At which biaxial strain in the (0001) plane does the minimum direct gap of ZnS (R3m) come to 2.701 eV, within 0.003 eV? I settle this with AM05+U calculations in VASP. My calculations are restricted to the settings -0.8, 0, +0.8 and +1.6 %, so I cannot evaluate any value in between.

Run 1 is at −0.8 %. It gives 2.708 eV. The first run, at the extreme end of the available settings, gave a result that was too high, so only the settings on one side of it remain. I continue with 0 %, which gives 2.692 eV. Between −0.8 % and 0 % there is no further setting to try, and the target of 2.701 eV falls between their results. Neither is within the tolerance. Closest: −0.8 %, giving 2.708 eV. Linear estimate for the target: about −0.45 %.